Among 12 films that contain oxygen, one with an electron affinity of 3.63 eV, within 0.20 eV, was sought by calculating candidates in sequence with VASP and rSCAN. Before these calculations, I relaxed the crystal structures with r2SCAN. The band gap of each candidate is known from earlier calculations and is listed in the following table.

| candidate | crystal structure | film | band gap (eV) |
|---|---|---|---|
| CdO(110) | zinc blende | 7.2 Å | 0.9 |
| BaWO4(001) | I4_1/a | 12.5 Å | 5.0 |
| AgReO4(001) | I4_1/a | 11.6 Å | 2.2 |
| BSbO4(100) | I-4 | 7.2 Å | 3.3 |
| NaSbO3(11-20) | R-3 | 10.7 Å | 2.7 |
| TiGeO4(100) | P-42_1m | 9.1 Å | 2.5 |
| Nb2O5(010) | Pmmn | 19.3 Å | 1.6 |
| MgO(001) | rock salt | 10.5 Å | 4.3 |
| LiScO2(001) | P4_12_12 | 6.6 Å | 3.8 |
| HfSnO4(100) | Cmmm | 13.4 Å | 1.9 |
| ZrSO(100) | P4/nmm | 5.4 Å | 2.0 |
| HfO2(100) | Pca2_1 | 5.2 Å | 4.6 |

Earlier results for films that contain oxygen show that those with a larger band gap mostly have a smaller electron affinity, and I used this to guide the choice.

1. I began with NaSbO3(11-20), which gave 4.74 eV.
2. This is too high, so I turned to a crystal with a larger band gap: LiScO2(001), whose band gap is 3.8 eV. It gave 1.44 eV.
3. From the last two results, a linear estimate pointed to a band gap of about 3.1 eV. Among the remaining candidates, BSbO4(100) was closest, with 3.3 eV, and its result was 3.61 eV.

Its value matches the target of 3.63 eV within the tolerance, so this is the crystal I was looking for.